This search looks for the biaxial strain in the (001) plane at which the minimum optical phonon frequency of AlInPt (half-Heusler) equals 150 cm⁻¹, to within 1 cm⁻¹. All runs are done with LDA in SIESTA. Runs can only be done at 0, +1.2, +2.4 and +3.6 %.

The search starts at 0 %. The result is 168 cm⁻¹. The first run used a setting at one end of the range, and its result was too high. Only settings on one side of it remain. The next run uses +1.2 % and gives 162 cm⁻¹. By a linear estimate from the last two runs, the target lies at about +3.6 %. The next run uses the nearest setting, +3.6 %, and gives 150 cm⁻¹. This is within the tolerance, and the search ends after three runs.